**Tuning the band gap of InSe (single layer) by biaxial strain in its plane**

Target: a band gap of 1.76 eV for InSe (single layer), within 0.03 eV. Calculations with PW91 in PySCF search over biaxial strain in its plane. Structures were relaxed beforehand with PBEsol. Runs can be made at -1.5, -0.75, 0, +0.75 and +1.5 % and at no other settings.

Run one: 0 %, with 1.68 eV.

This is below the target. To find the direction, a second run follows at -0.75 %, giving 1.82 eV. The search ends without a match. The target of 1.76 eV falls between the results for -0.75 % and 0 %, both outside tolerance. -0.75 % comes closest with 1.82 eV, and linear interpolation puts the target at about -0.43 %.